I am looking for the share of B replaced by Al at which the lattice parameter a of Mg3B2S6 (Pnnm) comes to 5.9443 Å (within 0.0200 Å), using PBE in VASP. For this question I am limited to the settings 0, 25, 50, 75 and 100 %, and I cannot place runs between them.

I started at 100 %, which gives 6.0876 Å. Since the first value, taken at one end of the available settings, was too high, the remaining candidates all lie on a single side. Next comes 50 %, and it gives 5.9550 Å. The run at 50 % gives 5.9550 Å, which meets the target. I needed two runs.